A search among crystals that contain erbium for a chosen mean nearest-neighbour distance

Among 12 crystals that contain erbium, I wanted to find one with a mean nearest-neighbour distance of 2.32 Å, allowing 0.04 Å. Rather than calculating all of them, I computed the mean nearest-neighbour distance with MACE-MPA-0 in MACE 0.3.16 for one candidate after another. To guide the search, I use the mean atomic mass, which is known for all candidates and given below.

| candidate | structure | mean atomic mass (u) |
|---|---|---|
| ErMg | CsCl type | 96 |
| Er3AlN | Pm-3m | 109 |
| ErAl2 | cubic Laves | 74 |
| ErCoCuB2 | I-4m2 | 62 |
| ErSi2 | P6/mmm | 74 |
| ErNi4Au | F-43m | 100 |
| ErWO4 | Cmmm | 69 |
| ErNi4Ag | F-43m | 85 |
| LaErO3 | P3m1 | 71 |
| GdErV2O8 | I-4m2 | 46 |
| CsErS4 | P4/nbm | 71 |
| CsErSe3S | Aem2 | 95 |

For crystals that contain erbium, previous results indicate that the mean nearest-neighbour distance is mostly larger when the mean atomic mass is higher. This tells me which candidate to take next. The search starts with ErWO4. Its mean nearest-neighbour distance is 2.04 Å. This is too low, so I turned to a crystal with a higher mean atomic mass: ErNi4Ag, whose mean atomic mass is 85 u. It gives 2.59 Å. This is too high, so I turned to a crystal with a lower mean atomic mass: LaErO3, whose mean atomic mass is 71 u. It gives 2.32 Å. I stop here, since this crystal meets the target of 2.32 Å.